A screen of crystals of three elements for a chosen band gap

We search 11 crystals of three elements for one with a band gap of 1.683 eV to within 0.100 eV. Candidates are calculated one after another using LDA in CP2K. All structures used here were relaxed beforehand with PBEsol. For all candidates, the mean atomic mass is known in advance, as given in the following table.

| candidate | mean atomic mass (u) |
|---|---|
| AlIn3O6 (Cm) | 46.7 |
| LaAlO3 (cubic perovskite) | 42.8 |
| Y3AlN4 (P3m1) | 43.7 |
| YSc2N3 (I4/mmm) | 36.8 |
| Ga3In2N5 (R3m) | 50.9 |
| LaAlO3 (Cmcm) | 42.8 |
| Al4Ga3In (Pm) | 54.0 |
| Al5InN6 (C2/m) | 27.8 |
| FeCuSe2 (R-3m) | 69.3 |
| Ag2GeS3 (Cmc2_1) | 64.1 |
| AlMoGe (P3_212) | 65.2 |

Earlier results for crystals of three elements show a tendency for the band gap to be smaller when the mean atomic mass is higher. This is used to guide the selection.

A first calculation for AlMoGe yields 0.000 eV. Because this is too low, the search moves to Al4Ga3In, a crystal with a lower mean atomic mass of 54.0 u. Its result is 0.000 eV. With the result below the target, we continue with LaAlO3 (cubic perovskite), whose mean atomic mass is lower at 42.8 u. It gives 3.220 eV. A linear estimate from the last two results places the target near a mean atomic mass of 48.1 u. The closest remaining candidate is AlIn3O6 (46.7 u), which yields 1.445 eV. From the last two results, a linear estimate suggests a mean atomic mass of about 46.2 u. We therefore calculate Y3AlN4, whose mean atomic mass of 43.7 u is the closest left, and obtain 1.642 eV. No further crystals need to be examined, since this one meets the target within the tolerance.